Which of 10 crystals that contain sulfur has a mean nearest-neighbour distance of 3.15 Å, within 0.04 Å? The mean nearest-neighbour distance is calculated for one candidate at a time, with PBE in Quantum ESPRESSO 7.5.

The table lists the mean atomic mass of all candidates, known beforehand.

```
candidate          mean atomic mass (u)
Hg3Pb5Se4S4 (R3m)                 130.1
GaAuS2 (C2/m)                      82.7
La4PS3 (Pm-3m)                     85.3
Ba3SnS4 (Pm-3m)                    82.4
Co2SeS (P-6m2)                     57.2
WMoS6 (P4mm)                       59.0
Sn4Te2SeS (Pmm2)                  105.1
Be2SeS (P-4m2)                     32.3
Sn4Se3S (Pm-3m)                    93.0
Pb2TeS (P4/mmm)                   143.5
```

The search relies on earlier results for crystals that contain sulfur. In these, the mean nearest-neighbour distance is mostly larger where the mean atomic mass is higher.

Sn4Se3S is calculated first. It gives 3.00 Å.

The result is below the target. Sn4Te2SeS has a higher mean atomic mass (105.1 u) and is tried next. It gives 2.99 Å.

Sn4Te2SeS went the wrong way. So the mean atomic mass alone does not decide the result. The search continues. To raise the value, the next choice has a higher mean atomic mass: Hg3Pb5Se4S4, with 130.1 u, giving 2.77 Å.

Unexpected: Hg3Pb5Se4S4 ends up further from the target. The mean atomic mass is not the whole story. The search continues. Since the value is below the target, Pb2TeS is chosen for its higher mean atomic mass (143.5 u). Result: 3.16 Å.

This is the crystal that was looked for. The search ends here.